For Zn2CdHgS4 (P3m1), the volume per atom should come to 22.588 Å³, within 0.060 Å³, and the task is to find the biaxial strain in the (0001) plane that does this. Calculations are made with MACE-MPA-0 in MACE. The calculations can be set up at -3, -2, -1 and 0 %, and at no other settings.

I start at 0 %, which gives 23.310 Å³. So far the result is too high. It is known that stretching a crystal usually gives it more volume. That points to -2 % as the next setting, and it gives 22.700 Å³. Closer, but not there yet. I continue to -3 % and get 22.398 Å³. No setting reaches the target of 22.588 Å³ within the tolerance. The neighbouring settings -3 % and -2 % give results on either side of it, but neither is close enough. The closest is -2 %, with 22.700 Å³. A straight line between the two results reaches the target at about -2.4 %.

The runs described so far are listed below in the order in which they were done.

| strain (%) | volume per atom (Å³) |
|---|---|
| 0 | 23.310 |
| -2 | 22.700 |
| -3 | 22.398 |